TiO2 (P4_2/mnm): finding the biaxial strain in the (100) plane that gives a target density

At which biaxial strain in the (100) plane does the density of TiO2 (P4_2/mnm) come to 4.35 g/cm³, within 0.01 g/cm³? We answered this with PBEsol calculations in VASP. Only -2.4, -1.2, 0, +1.2 and +2.4 % are available as settings for the runs.

At +1.2 %, the result is 4.23 g/cm³. It is known that stretching a crystal usually lowers its density. The result so far was too low, so the next setting was −1.2 %. This gave 4.31 g/cm³.

From a straight line through the last two results, the target lies at about −2.4 %. At −2.4 %, the closest setting, the value is 4.35 g/cm³. This is within the tolerance, and the search ends.